The task is to find a substitution energy of 1.3 eV, within 0.1 eV, among 10 antimony-doped crystals that contain sulfur. Candidates are calculated one at a time using PBEsol in VASP. Below is the change in volume per atom of each candidate, as obtained in earlier calculations.

| candidate | crystal structure | defect | change in volume (%) |
|---|---|---|---|
| TiS2 | I4_1/amd | Sb-doped, cell of 24 atoms | 4.0 |
| RbLiS | P4/nmm | Sb-doped, cell of 24 atoms | 5.7 |
| Cd4TeSeS2 | Pmm2 | Sb-doped, cell of 32 atoms | 1.1 |
| Cd3TeSeS | P3m1 | Sb-doped, cell of 24 atoms | -0.5 |
| Zn3HgTe2S2 | P3m1 | Sb-doped, cell of 48 atoms | -0.3 |
| ZnHgTeS | Pmm2 | Sb-doped, cell of 32 atoms | -0.4 |
| MgCdSeS | Pmm2 | Sb-doped, cell of 24 atoms | 2.4 |
| ZnGa2S4 | I-4 | Sb-doped, cell of 35 atoms | 4.4 |
| Mg6SeS5 | P3m1 | Sb-doped, cell of 48 atoms | 1.0 |
| Be3CdSe3S | R3m | Sb-doped, cell of 32 atoms | 2.6 |

In earlier results for antimony-doped crystals that contain sulfur, the change in volume per atom and the substitution energy mostly rose together, with a larger change in volume per atom matching a higher substitution energy. This informs which candidate comes next. First, Sb-doped Be3CdSe3S: the result is 3.1 eV. The result exceeds the target. We move to a smaller change in volume per atom and take Sb-doped ZnHgTeS (-0.4 %), which yields 1.0 eV. Linear estimate from the last two results: a change in volume per atom of about 0.0 %. The nearest remaining candidate, Sb-doped Zn3HgTe2S2 at -0.3 %, gives 1.2 eV. That meets the target of 1.3 eV within the tolerance. The search ends here, after three runs.